The aim is to set the biaxial strain in the (001) plane so that AlGaO3 (C2/m) reaches a volume per atom of 10.504 Å³, to within 0.020 Å³. Calculations with SevenNet-l3i5 in SevenNet are used for this. Only a fixed set of settings is allowed: -0.75, 0, +0.75 and +1.5 %.

We start at 0 %. The result is 10.401 Å³. The result so far is too low. Physics gives a guide here: stretching a crystal usually gives it more volume. Following it, we choose +0.75 % and obtain 10.517 Å³. This meets the target of 10.504 Å³. We stop here.